### Sr2HfSnO6 (P4/mmm): pressure required for a specified mean nearest-neighbour distance

Calculations with PBE in VASP are used to find the pressure at which Sr2HfSnO6 (P4/mmm) has a mean nearest-neighbour distance of 2.2187 Å, within 0.0010 Å. Runs are available only at the following settings: 0, 1.5, 3 and 4.5 GPa.

At 0 GPa, the first run yields 2.2262 Å. 3 GPa is chosen next because the value is too high and pressure usually brings the atoms closer together. The calculation returns 2.2123 Å. A straight line through the last two runs reaches the target at about 1.6 GPa. The nearest available setting is 1.5 GPa, which gives 2.2191 Å. The result matches the target 2.2187 Å within the tolerance, so no further runs are needed.